Which share of Ta replaced by Nb brings the lattice parameter a of TaGaO4 (P2/c) to 4.6657 Å, within 0.0010 Å, was established by successive MACE-MPA-0 calculations with MACE 0.3.16. Calculations are available only at 0, 25, 50, 75 and 100 %, so the search is confined to these settings.

The search begins at 50 %, where the value is 4.6692 Å. To learn how the value responds, a second run at 75 % follows the first, too high, result. It gives 4.6779 Å. A step in the opposite direction, to 0 %, yields 4.6601 Å. From the last two runs, a linear estimate puts the target at roughly 24 %. The closest setting that can be used is 25 %, where the value is 4.6660 Å. This lies within the tolerance, and the search ended there.